**Search over biaxial strain in the (0001) plane for a target density of Ga3AlN4 (P3m1)**

I wanted to find the biaxial strain in the (0001) plane at which the density of Ga3AlN4 (P3m1) reaches 5.40 g/cm³, within 0.02 g/cm³, using r2SCAN calculations in the unnamed plane-wave code. I can only run calculations at the following settings: 0, +1, +2 and +3 %.

I started at +2 % and obtained 5.29 g/cm³. The value so far is too low. Since stretching a crystal usually lowers its density, I moved to +1 %, which gave 5.37 g/cm³. The direction was right, the step too small. At 0 % I obtained 5.45 g/cm³. This search stops without a setting that meets the tolerance. The target of 5.40 g/cm³ falls between the results of the adjacent settings 0 % and +1 %, and neither is close enough. The best available is +1 %, which gave 5.37 g/cm³. A linear estimate between them places the target at about +0.6 %.